We're searching for the biaxial strain in the (001) plane that gives AgIO4 (I-42m) a mean nearest-neighbour distance of 1.970 Å, plus or minus 0.001 Å, by running PBE+D3 in CP2K 2026.2 at several settings. Runs exist for 0, +0.8, +1.6 and +2.4 %. Those are the only settings we can pick from.

So first we try 0 %. That gives 1.959 Å. The value so far is too low. We know that stretching a crystal usually moves its atoms apart, so the next setting should lie on the side that corrects this. That points to +1.6 %, which gives 1.966 Å. Using a straight line through the two latest runs, we'd expect the target at about +2.51 %. We run the nearest setting, +2.4 %, and get 1.970 Å. So the result falls within the tolerance, and the search is finished after three runs.